**Finding the share of Al replaced by Ga that gives a target lattice parameter c for Al3InO6 (R3)**

Question: at what share of Al replaced by Ga does the lattice parameter c of Al3InO6 (R3) reach 13.896 Å, within 0.020 Å? I answered this with PBE calculations in VASP. Only 0, 33.3, 66.7 and 100 % can be run, and nothing in between.

I began at 0 % and got 13.462 Å. Result of the first run is too low, and it was taken at the outermost setting. The search therefore continues on the only side left, with 33.3 %, giving 13.577 Å. The change was in the right direction but too small. A run at 66.7 % gives 13.820 Å. Not far enough yet, so further along at 100 %. Result: 13.898 Å. This meets the target within the tolerance. Total: four runs.